### Setting the maximum atomic spin moment of BiFeO3 (R3c) through the biaxial strain in the (0001) plane

For BiFeO3 (R3c), the biaxial strain in the (0001) plane is sought at which the maximum atomic spin moment equals 2.12 μB within a tolerance of 0.01 μB. The calculations use MS2 in VASP 6.6.1. The structures used here are those obtained earlier by relaxation with PBE. At settings other than 0, +1, +2 and +3 %, no runs could be done.

Starting at 0 %, one obtains 2.15 μB. Since the search began at an end of the range and the result there is too high, only one side of the range is left to examine. The calculation at +2 % gives 2.09 μB. Drawing a straight line through the two most recent results gives an estimate of about +1.0 %. At the nearest available setting, +1 %, the value is 2.12 μB. This lies within the tolerance, and the search ends after three runs.